Finding the biaxial strain in the (100) plane that gives Ga2O3 (C2/m) a chosen density

We want to find the biaxial strain in the (100) plane at which Ga2O3 (C2/m) has a density of 5.608 g/cm³, with a tolerance of 0.007 g/cm³. To do this, we run PET-OMat-S calculations in UPET 0.3.1 at several settings. Runs were not possible at arbitrary settings. We could use 0, +1, +2 and +3 % and no others.

We begin at 0 % and obtain 5.660 g/cm³.

The result so far is too high. Since stretching a crystal usually lowers its density, the next setting should lie on the side that corrects this, so we ran +1 %, which gave 5.612 g/cm³.

This meets the target within the tolerance, and the search stops here. All together, two runs were made.